**Electron affinity across films with (11-20) faces that contain sulfur and the search for a target value**

We want to find, among 9 films with (11-20) faces that contain sulfur, one with an electron affinity of 3.430 eV, give or take 0.040 eV. I calculate the electron affinity with optB86b-vdW in VASP for one candidate after the other. The relaxation of the structures was done separately, with PBEsol, before these calculations.

For reference, these are the band gaps of the candidates, known from earlier calculations:

| candidate | crystal structure | film | band gap (eV) |
|---|---|---|---|
| Cd2SeS(11-20) | P3m1 | 8.4 Å | 1.704 |
| Ba2SO(11-20) | R-3m | 8.3 Å | 1.972 |
| Zn7Al7Sb2P5S7(11-20) | – | 13 Å, Sb at the surface | 1.544 |
| Zn7Al7As2P5S7(11-20) | – | 13 Å, As at the surface | 1.773 |
| MgCd2S3(11-20) | P3m1 | 6.1 Å | 2.136 |
| CdPbSeS(11-20) | R3m | 4.1 Å | 1.806 |
| ZnAlPS(11-20) | – | 13 Å, P at the surface | 1.794 |
| Zn7Al7P5S7N2(11-20) | – | 13 Å, N at the surface | 1.732 |
| ZnCdSeS(11-20) | R3m | 12.0 Å | 1.432 |

In earlier results for films with (11-20) faces that contain sulfur, the ones with a larger band gap were mostly the ones whose electron affinity was smaller, and that guided the order of the search. The first candidate was Cd2SeS(11-20), with an electron affinity of 4.377 eV. Since the result is above the target, I moved to a larger band gap and took Ba2SO(11-20) (1.972 eV), which gave 1.982 eV. A linear estimate from the last two results points to a band gap of about 1.810 eV. I took CdPbSeS(11-20), the nearest of those left with 1.806 eV, and got 3.431 eV. That matches the target of 3.430 eV within the tolerance, so this is the crystal I was looking for. It took three runs to find it.